The question is: what biaxial strain in the (001) plane brings the volume per atom of RuGe (P2_13) to 13.908 Å³, to within 0.030 Å³? The calculations use PBEsol in GPAW 26.7.0. Runs can be done at -3, -1.5, 0, +1.5 and +3 %, and at no other setting.

Starting at -3 %, the calculation gives 13.778 Å³. The next run uses 0 % and gives 14.080 Å³. This choice follows from two facts: the value so far is too low, and stretching a crystal usually gives it more volume. A linear estimate from the last two runs puts the target near -1.7 %. We use the closest available setting, -1.5 %. It gives 13.917 Å³. The result meets the target of 13.908 Å³ within the tolerance. The search stops here.